Among 12 crystals that contain lutetium, a crystal with a heat capacity at 300 K of 20.9 J/(K·mol of atoms), within 0.3 J/(K·mol of atoms), was sought. Candidates were calculated one after another with PBEsol in VASP. Values of the volume per atom for all candidates came from earlier calculations and are shown below.

| candidate | structure | volume per atom (Å³) |
|---|---|---|
| LuVO4 | I4_1/amd | 12.4 |
| LuPtSb | half-Heusler | 22.4 |
| Lu3TiH8 | Pm-3m | 9.3 |
| LuZn | CsCl type | 20.3 |
| LuYP2O8 | I-4m2 | 11.7 |
| LuN | rock salt | 13.0 |
| LaLuV2O8 | I-4m2 | 13.7 |
| LuTlS2 | R-3m | 24.0 |
| LuBi2IO4 | P4/mmm | 17.7 |
| LuZrRu2 | Heusler | 17.3 |
| LuNbO4 | I4_1/amd | 13.7 |
| LuBSe3 | R-3c | 23.7 |

In selecting candidates, I relied on the trend found earlier for crystals that contain lutetium: those with a larger volume per atom mostly showed a higher heat capacity at 300 K.

The search began with LuBi2IO4, which gave 21.9 J/(K·mol of atoms). Since the result was too high, the next candidate was chosen with a smaller volume per atom. This was LuZrRu2 (17.3 Å³), which gave 24.4 J/(K·mol of atoms). The calculation for LuZrRu2 did not follow the rule of thumb and led away from the target, so the volume per atom was not the only factor. Further candidates were then tried. To bring the value down, the search moved to a smaller volume per atom: LuN, with 13.0 Å³, gave 20.9 J/(K·mol of atoms). With this result the crystal being looked for had been found, after three runs.